Searching crystals that contain yttrium for a given volume per atom

Which of 13 crystals that contain yttrium has a volume per atom of 11.2 Å³, within 0.6 Å³? We calculate the volume per atom with r2SCAN in VASP, one candidate at a time. We know the mean atomic mass of all candidates in advance, as the table below shows.

```
candidate	mean atomic mass (u)
YV6Sn6 (P6/mmm)	85
LiYSeO (P3m1)	48
YSc2AlN4 (Pmmm)	33
YScV2Si4S4 (I4mm)	40
Y2Ge2O7 (Fd-3m)	40
YF3 (Fm-3m)	36
YGa3Te4 (I422)	101
YSc4InN6 (Amm2)	39
YP2 (P6/mmm)	50
Y2B (R-3m)	63
Y2AsTe2S (P-3m1)	90
Y2Sc4AlIn3N10 (C2)	43
YHg (R-3m)	145
```

Earlier calculations on crystals that contain yttrium reveal a trend: the crystals with a higher mean atomic mass mostly show a larger volume per atom as well. The search follows this trend. For YHg, our first candidate, the calculation yields 27.9 Å³. Since the result exceeds the target, the next candidate has a lower mean atomic mass. We take Y2B (63 u) and find 26.6 Å³. Too high a value calls for a lower mean atomic mass. With 33 u, YSc2AlN4 fits, and its calculation yields 11.5 Å³. With this crystal the search reaches its goal. It takes three runs in all.